We search 11 crystals that contain tantalum for an effective electron mass of 1.3 mₑ within 0.1 mₑ, computing one candidate at a time with PBEsol in the unnamed code.

Previous calculations supply the band gap of all candidates, listed below.

<table>
<tr><th>candidate</th><th>structure</th><th>band gap (eV)</th></tr>
<tr><td>MgTa2SiO8</td><td>P2</td><td>3.4</td></tr>
<tr><td>TaNb3O10</td><td>P1</td><td>2.7</td></tr>
<tr><td>LiTa2AgO6</td><td>R3</td><td>2.3</td></tr>
<tr><td>NaTaO2</td><td>P6_3/mmc</td><td>1.4</td></tr>
<tr><td>TaNbO5</td><td>I4mm</td><td>1.3</td></tr>
<tr><td>Ca2TaAlO6</td><td>Fm-3m</td><td>3.6</td></tr>
<tr><td>TaCu3S4</td><td>P-43m</td><td>1.9</td></tr>
<tr><td>LiTa2AgS6</td><td>R3</td><td>0.6</td></tr>
<tr><td>Ta5NbO15</td><td>P1</td><td>2.9</td></tr>
<tr><td>Sc2TaBiO8</td><td>I-4</td><td>1.5</td></tr>
<tr><td>YMg2TaO6</td><td>P4/mmm</td><td>0.5</td></tr>
</table>

For crystals that contain tantalum, previous calculations show that band gap and effective electron mass mostly rise together. A larger band gap thus points to a larger effective electron mass, and we choose accordingly.

TaNbO5 comes first, with an effective electron mass of 0.4 mₑ. To raise the value, you take LiTa2AgO6, with a larger band gap (2.3 eV), and obtain 0.9 mₑ. The last two points suggest, on a straight line, a band gap of roughly 3.1 eV. Among the remaining crystals Ta5NbO15 is closest, at 2.9 eV. Its result is 2.7 mₑ. From a linear estimate, the target sits at a band gap of about 2.4 eV. TaNb3O10, with 2.7 eV, is the nearest candidate left and gives 1.3 mₑ. That matches the target of 1.3 mₑ, and the search ends after four runs.